The following runs, performed with PET-MAD-S 1.6 in UPET, seek the pressure that brings the change in volume per atom of YScInN3 (C2/m) to −5.70 %, with a tolerance of 0.30 %. Calculations are available only at the following settings: 4, 8, 12 and 16 GPa.

Starting at 4 GPa, the value obtained is −2.11 %. At the extreme setting used first, the value was too high. This leaves only the settings on one side to be tried. The run at 12 GPa gives −5.84 %.

This value meets the target of −5.70 % within the tolerance, which concludes the search. By interpolation between the results, the setting for exactly −5.70 % is estimated at about 11.70 GPa.